The aim is to find, among 9 crystals that contain hafnium, one with a formation energy of −0.9194 eV/atom to within 0.1000 eV/atom. Each candidate is calculated in turn with PBEsol in VASP. We start from the mean atomic mass of each candidate, already available and shown below.

```
candidate	structure	mean atomic mass (u)
ZrHfSiC	R3m	77.5
Zr2Hf4Ni3Pt3Ge6	Pmm2	116.3
ScHfW2Mo2	Imm2	130.5
ZrHf2NbSi4	Pmmm	81.7
HfSi3O8	Immm	32.6
Cs4ZrHfI12	R-3m	129.1
HfW3Si8	Cmmm	79.6
BaSrHfTiO6	Pmm2	54.7
ZrHf5C2N4	P-3m1	88.6
```

Among crystals that contain hafnium, a higher mean atomic mass has mostly gone with a higher formation energy in earlier results, and the search uses this as a guide.

The first candidate is ZrHf5C2N4, and its formation energy comes out as −1.6646 eV/atom. Since the value is below the target, we turn to Zr2Hf4Ni3Pt3Ge6, with a higher mean atomic mass of 116.3 u. It returns −0.8972 eV/atom. That meets the target of −0.9194 eV/atom within the tolerance. The search ends here, after two runs.